**Finding the strain along [111] under uniaxial stress that gives CaRh2O4 (spinel) a target band gap**

Which strain along [111] under uniaxial stress gives CaRh2O4 (spinel) a band gap of 0.998 eV, within 0.005 eV? We address this with PBEsol calculations in VASP 6.6.1. The geometries come from an earlier relaxation with PBE. Calculations are available only at 0, +1.5, +3 and +4.5 %.

The initial setting is 0 %. It yields 1.086 eV. A value that is too high results from the first, extreme setting. Only the settings on one side stay in play. +1.5 % follows and gives 1.059 eV. A straight line through the last two runs reaches the target near +4.9 %. The nearest available setting is +4.5 %. It gives 0.996 eV. The target is met at +4.5 %, with 0.996 eV. The search used three runs in total.